Which of 16 crystals that contain oxygen has an elastic constant C12 of 45.96 GPa, within 4.00 GPa? We calculate the elastic constant C12 with PET-OMAD-S in UPET, one candidate at a time.

From earlier calculations we already know the volume per atom of every candidate, as the following table shows.

| candidate | volume per atom (Å³) |
|---|---|
| Ba3In2Cl2O5 (I4/mmm) | 18.6 |
| TeO2 (P4_32_12) | 14.5 |
| BaO (NiAs type) | 20.1 |
| SrTiO3 (cubic perovskite) | 11.8 |
| BiVO4 (P4/nbm) | 12.5 |
| Li4WO4 (I4/m) | 10.0 |
| NaScO2 (R-3m) | 11.6 |
| CaNbO3 (cubic perovskite) | 12.6 |
| ZrGeO4 (I4_1/a) | 10.4 |
| SnSiO4 (I-4) | 17.8 |
| LaCuO2 (R-3m) | 18.0 |
| KScO2 (R-3m) | 13.4 |
| ZrGeO4 (I-4m2) | 12.4 |
| Sr2ScNbO6 (P4/mmm) | 13.1 |
| BaO (rock salt) | 20.9 |
| Al2O3 (R-3c) | 8.6 |

We can use a trend from earlier results for crystals that contain oxygen: those with a larger volume per atom mostly show a lower elastic constant C12. The search begins with KScO2, for which the elastic constant C12 is 62.23 GPa. This is too high, so we move to a crystal with a larger volume per atom: TeO2, with 14.5 Å³. It gives 47.52 GPa. This crystal meets the target within the tolerance, and no further candidates need to be checked.